**Selecting a crystal from crystals that contain phosphorus by its minimum optical phonon frequency**

Using PBEsol in VASP, I calculate the minimum optical phonon frequency of 12 crystals that contain phosphorus one at a time until one reaches 93.24 cm⁻¹ within 4.00 cm⁻¹. Below, each candidate is listed with its mean atomic mass, which I already have.

| candidate | mean atomic mass (u) |
|---|---|
| CsSbP2O8 (P-3) | 37.1 |
| Al4P3N (R3m) | 26.9 |
| In5SbAs2P2 (Imm2) | 90.8 |
| B4AsP2N (Amm2) | 24.3 |
| Nb2V2Si4As3P (I4mm) | 54.6 |
| LiZnPS4 (I-4) | 33.1 |
| Al4PN3 (R3m) | 22.6 |
| GaB2P3 (Imm2) | 30.7 |
| Al4P3N (Amm2) | 26.9 |
| AlSbAsP (Pmn2_1) | 63.7 |
| MgGeP2 (I-42d) | 39.7 |
| Al3GaSb3P (Cm) | 68.4 |

In earlier results for crystals that contain phosphorus, the minimum optical phonon frequency mostly went down when the mean atomic mass went up. This guides the search. I start with CsSbP2O8, which gives 53.25 cm⁻¹. Since this falls short, the next candidate should have a lower mean atomic mass. I choose Al4PN3, at 22.6 u, and get 95.32 cm⁻¹. With this crystal the search is complete after two runs.